We search 14 crystals that contain zinc for a minimum direct gap of 0.977 eV, within 0.090 eV. Each candidate is calculated in turn with r2SCAN in VASP.

The table below gives the formation energy of every candidate. These values come from earlier calculations.

```
candidate            formation energy (eV/atom)
ZnCdSi2O6 (R3)                            -2.30
ZnCdSeS (Pmm2)                            -0.82
Zn3Se2S (Cmc2_1)                          -0.88
ScZn2Al3O8 (Cm)                           -2.92
MgZnCd2S4 (Cm)                            -1.04
Zn2TeSe (Pm)                              -0.69
Zn4Te2SeS (P-42m)                         -0.69
MgZn2SnO4 (C2/m)                          -1.63
ZnP2 (P2_1/c)                             -0.33
MgZn3CdSe5 (Imm2)                         -0.94
Cs2ZnPbBr6 (P4/mmm)                       -1.53
Zn3Al2SnO8 (Cm)                           -2.29
Mg3Zn3Al4N8 (C2)                          -0.91
MgZnGa4O8 (F-43m)                         -2.23
```

Earlier work on crystals that contain zinc shows a trend. A higher formation energy mostly comes with a smaller minimum direct gap. The next candidate is chosen with this in mind.

Zn3Al2SnO8 is calculated first. It gives 2.371 eV. The value exceeds the target. A higher formation energy is called for. MgZn3CdSe5 has -0.94 eV/atom and gives 1.773 eV. Since the result is too high, ZnP2 comes next. Its formation energy of -0.33 eV/atom is higher. The calculation gives 0.983 eV. This crystal meets the target of 0.977 eV. No more candidates need testing.